For MoS2 (R3m), which strain along [11-20] under uniaxial stress gives a volume per atom of 17.760 Å³, within 0.020 Å³? I find out by running PET-OMat-S+D3(BJ) calculations in UPET. Keep in mind that the calculations cover just 0, +1.2, +2.4 and +3.6 %. Values in between were not computed.

I begin with 0 %, which yields 17.453 Å³.
The value so far is too low. Since stretching a crystal usually gives it more volume, I know which side to search on, and I try +1.2 % next. It gives 17.564 Å³.
By a straight line through the two most recent points, the target lies at about +3.3 %. At +3.6 %, the closest setting I can use, I get 17.764 Å³.
Close enough: the search finishes here, after three runs in total.